**Searching crystals of space group Amm2 for a wanted band gap**

We search 8 crystals of space group Amm2 for one with a band gap of 1.81 eV, allowing 0.10 eV either way. Each candidate is calculated on its own, with r2SCAN in the unnamed code. Keep in mind that the structures were first relaxed with PBE, and only then were the values calculated with another method. The mean atomic mass is already known for every candidate. Here it is:

| candidate | mean atomic mass (u) |
|---|---|
| CdGeAs2 | 83.72 |
| TiTaMo4 | 102.10 |
| V2PBr | 53.19 |
| Zr2HfGeO8 | 46.80 |
| Rb5LiS6 | 52.22 |
| GdScSi2 | 64.59 |
| Al4NiCuPt2 | 77.54 |
| SrY4PbO8 | 55.60 |

Here is a helpful pattern from earlier results: among crystals of space group Amm2, the band gap mostly falls as the mean atomic mass rises. So we let the mean atomic mass guide our choice.

1. We begin with Zr2HfGeO8, and the result is 2.95 eV.
2. We are above the target, which points to a higher mean atomic mass. The next candidate is GdScSi2, with a mean atomic mass of 64.59 u, and it gives 0.00 eV.
3. A linear estimate based on the last two results points to a mean atomic mass of about 53.67 u. We pick V2PBr, whose mean atomic mass of 53.19 u is nearest among the remaining crystals, and get 0.56 eV.
4. The value is below the target. We move to a lower mean atomic mass and pick Rb5LiS6, with 52.22 u, which gives 1.68 eV.

This search ends without finding the crystal we wanted. According to the results so far and the rule we used to choose candidates, its mean atomic mass should lie between 46.80 u and 52.22 u. None of the untried candidates has a mean atomic mass in that range. Over all four runs, the closest result was the one for Rb5LiS6, at 1.68 eV.